For WMoS4 (single layer), we search for the strain along the line at right angles to a shortest lattice vector under uniaxial stress that yields a minimum direct gap of 1.73 eV within 0.01 eV, running LDA calculations in GPAW 26.7.0. The structures we use had previously been relaxed with a different method, PBE. Runs are available at -1.5, -0.75, 0, +0.75 and +1.5 % and at no other settings.

The first run, at 0 %, gives 1.71 eV. The first value is too low, but the way up is not yet clear. A run at -0.75 % gives 1.74 eV. This meets the target of 1.73 eV within the tolerance, so no further runs are needed. From an interpolation between the runs, exactly 1.73 eV falls at about -0.500 %.